This entry searches 9 crystals of space group P3m1 for a transverse speed of sound of 1.68 km/s within 0.10 km/s, calculating one candidate at a time by SevenNet-0 in SevenNet 0.13.0. The following table collects the mean nearest-neighbour distances of the candidates, taken from earlier calculations.

| candidate | mean nearest-neighbour distance (Å) |
|---|---|
| NbSi5C6 | 1.907 |
| TaNb3CN3 | 2.010 |
| MgNiO2 | 2.109 |
| Ta2NbCN2 | 2.225 |
| ScAlInN3 | 2.192 |
| TiNbCN | 2.198 |
| AlBPN | 1.777 |
| TaWMoN3 | 2.192 |
| Hg4TeSe3 | 2.729 |

For crystals of space group P3m1, earlier results show that a lower transverse speed of sound mostly comes with a larger mean nearest-neighbour distance. This guides my choice among the candidates.

Beginning with MgNiO2, I get 3.79 km/s. Too high. I therefore pick Hg4TeSe3, whose mean nearest-neighbour distance is larger at 2.729 Å, and obtain 1.00 km/s. The result stays under the target, so the next candidate should have a smaller mean nearest-neighbour distance. For Ta2NbCN2, with 2.225 Å, I get 3.28 km/s. After three runs, I have not found a suitable crystal. The results and the search rule place the mean nearest-neighbour distance of the wanted crystal between 2.225 Å and 2.729 Å, and no candidate left untried lies in that interval. The nearest value I obtained was 1.00 km/s, for Hg4TeSe3.